# Determination of the volume per atom required for a target band gap in BP (zinc blende)

Calculations at the r2SCAN+rVV10 level with the unnamed code were used to find the volume per atom for which the band gap of BP (zinc blende) equals 1.43 eV to within 0.01 eV. Only the settings 10.58, 10.928, 11.214, 11.277, 11.626, 11.975, 12.324 and 12.672 Å³ could be sampled in the calculations.

At 12.672 Å³, a value of 1.49 eV was obtained.

The first run sat at the edge of the available settings and exceeded the target. The search therefore moved inward to 11.975 Å³, where the result was 1.42 eV.

This is within the tolerance, and the search was therefore ended.